We search 12 crystals that contain sulfur for a volume per atom of 22.703 Å³, within 0.400 Å³, with one revPBE+D3(BJ) calculation in CP2K per candidate. For all candidates, the mean atomic mass is known beforehand and listed below.

```json
[
  {"candidate": "Hg4Te2SeS (Pm)", "mean atomic mass (u)": 146.07},
  {"candidate": "Hg3Pb5Se4S4 (R3m)", "mean atomic mass (u)": 130.12},
  {"candidate": "Cd2SeS (P3m1)", "mean atomic mass (u)": 83.96},
  {"candidate": "Na3SbS3 (R3c)", "mean atomic mass (u)": 40.99},
  {"candidate": "MgS2 (R-3m)", "mean atomic mass (u)": 29.48},
  {"candidate": "Cd2PbSe2S (I-4m2)", "mean atomic mass (u)": 103.67},
  {"candidate": "Sb2Te2S (R3m)", "mean atomic mass (u)": 106.16},
  {"candidate": "Cd3Hg2SeS4 (R3m)", "mean atomic mass (u)": 94.56},
  {"candidate": "MgSnS2 (P4/mmm)", "mean atomic mass (u)": 51.78},
  {"candidate": "ZnCd3Hg2Se5S (P3m1)", "mean atomic mass (u)": 102.56},
  {"candidate": "HgS (P3_221)", "mean atomic mass (u)": 116.33},
  {"candidate": "SbSeS (C2/m)", "mean atomic mass (u)": 77.60}
]
```

Since earlier results for crystals that contain sulfur show that a higher mean atomic mass mostly goes with a larger volume per atom, the choice follows this trend. The search begins with MgS2, with a volume per atom of 20.049 Å³. This is too low, so a crystal with a higher mean atomic mass follows: MgSnS2 (51.78 u), which gives 20.755 Å³. Linearly, the last two results point to a mean atomic mass of about 113.31 u. Among the remaining candidates, HgS (116.33 u) is closest. It gives 22.865 Å³. This result is within tolerance of the target, so this is the crystal sought.